The aim is to find the share of Mg replaced by Zn at which the volume per atom of MgF2 (P4_2/mnm) reaches 11.191 Å³, within 0.030 Å³. Calculations with r2SCAN in the unnamed plane-wave code are used to answer this. Runs can be carried out at 0, 25, 50, 75 and 100 %, and at no other settings.

The search begins at 25 %, where the result is 11.023 Å³. A second run at 75 % serves to find the direction, as the first value is too low. This run yields 11.363 Å³. A straight line through the last two runs reaches the target at about 50 %. The nearest available setting is 50 %, which gives 11.193 Å³. That value is acceptable, and the search is complete.